**Search over the biaxial strain in the (001) plane for a specified mean nearest-neighbour distance in Ag3Ir3W4Mo2 (Pm)**

For Ag3Ir3W4Mo2 (Pm), we look for the biaxial strain in the (001) plane giving a mean nearest-neighbour distance of 2.7101 Å, accepting results within 0.0020 Å. The calculations use r2SCAN in VASP. Runs are possible at -3, -2, -1 and 0 % and at no other setting.

Starting at -3 % gives a value of 2.6925 Å. Because stretching a crystal usually moves its atoms apart and the current value is too low, the workflow selects -1 % as the next setting. It returns 2.7146 Å. The runs at -3 % and -1 % fall on either side of the target. A run at -2 %, which lies between them, yields 2.7059 Å. As the neighbouring settings -2 % and -1 % bracket 2.7101 Å but both miss the tolerance, the search closes without a result. The nearest value is 2.7059 Å, obtained at -2 %, and a straight line between the two results meets the target at approximately -1.5 %.